We search 9 crystals of space group P4/mmm that contain tungsten for a mean nearest-neighbour distance of 2.710 Å, allowing 0.030 Å. The candidates are calculated one after another with r2SCAN, using VASP 6.6.1. For all candidates, the mean atomic mass is known in advance:

```
candidate,mean atomic mass (u)
PtW,189
CrWO6,41
Na2TiWO6,37
WMoSe6,94
Li2TiWO6,34
TaWSi4,80
K2TiWO6,41
TaWN2,98
Al5AgWMo,65
```

Earlier results for crystals of space group P4/mmm that contain tungsten show that those with a higher mean atomic mass mostly have a larger mean nearest-neighbour distance. This guides the choice.

For the first candidate, K2TiWO6, the calculation gives 2.082 Å. This is too low, so the next candidate should have a higher mean atomic mass: TaWN2, with 98 u. It gives 2.185 Å. Since the value is too low, we choose PtW, whose mean atomic mass is higher, at 189 u. Its result is 2.719 Å. The search is therefore complete after three runs, and this crystal is the answer.